# Volume per atom of Ru (fcc) as a function of biaxial strain in the (111) plane

For Ru (fcc), the biaxial strain in the (111) plane is varied until the volume per atom is within 0.02 Å³ of 13.33 Å³. All runs use PBEsol in SIESTA 5.4.2. The data set contains runs at -1, -0.5, 0, +0.5 and +1 % and at no other settings.

The search starts at 0 %, which gives 13.51 Å³. −1 % is chosen next. The value so far is too high, and stretching a crystal usually gives it more volume. The run with −1 % gives 13.32 Å³. This value meets the target within the tolerance, and the search is finished after two runs. An exact value of 13.33 Å³ corresponds, by interpolation, to about −0.947 %.